The aim is to identify, among 12 crystals of space group Fm-3m, a crystal whose longitudinal speed of sound is 6.007 km/s within 0.050 km/s. Candidates are calculated sequentially with MACE-MPA-0, using MACE. The candidates and their volume per atom, known from earlier calculations, are as follows.

```
candidate  volume per atom (Å³)
Ba2ScBiO6                15.286
Ca2GaOsO6                11.945
Ba2ZrRuO6                14.296
Ba2HfNbO6                14.657
KNb2BiO6                 13.586
Ba2InOsO6                14.550
BaCaTi2O6                12.464
SrHf2PbO6                14.300
SrZr2PbO6                14.850
SrTi2PbO6                12.424
Nb6AlSnC2                15.609
SrCaHf2O6                14.001
```

The selection relies on a trend seen in earlier results for crystals of space group Fm-3m: a larger volume per atom mostly accompanies a lower longitudinal speed of sound.

1. Ba2ScBiO6 is calculated first. Its longitudinal speed of sound is 5.628 km/s.
2. With the value too low, the next choice is Ba2HfNbO6, whose volume per atom of 14.657 Å³ is smaller. The calculation gives 5.979 km/s.

This lies within the tolerance, which identifies this crystal as the one sought.